This entry searches 8 crystals that contain fluorine for a mean nearest-neighbour distance of 2.44 Å within 0.02 Å, calculating one candidate at a time by r2SCAN in VASP 6.6.1. For every candidate I already have the mean atomic mass, as the following table shows.

\begin{tabular}{lr}
\hline
candidate & mean atomic mass (u) \\
\hline
NaZnF3 (Pnma) & 29.1 \\
KPdF3 (cubic perovskite) & 40.5 \\
K2CaF4 (I4/mmm) & 27.8 \\
Na3ScBr4F2 (I4/mmm) & 47.2 \\
KZnCO3F (P-6m2) & 26.2 \\
KClF4 (I4/mcm) & 25.1 \\
CsMoF3 (cubic perovskite) & 57.2 \\
KAsF6 (R-3) & 28.5 \\
\hline
\end{tabular}

Among crystals that contain fluorine, a higher mean atomic mass has mostly gone with a larger mean nearest-neighbour distance in earlier results. I let this guide which candidate to try.

A first calculation, for KClF4, gives a mean nearest-neighbour distance of 1.96 Å. The value falls short of the target. Next comes Na3ScBr4F2, with a higher mean atomic mass of 47.2 u, and it gives 2.44 Å. So this is the crystal the search was meant to find.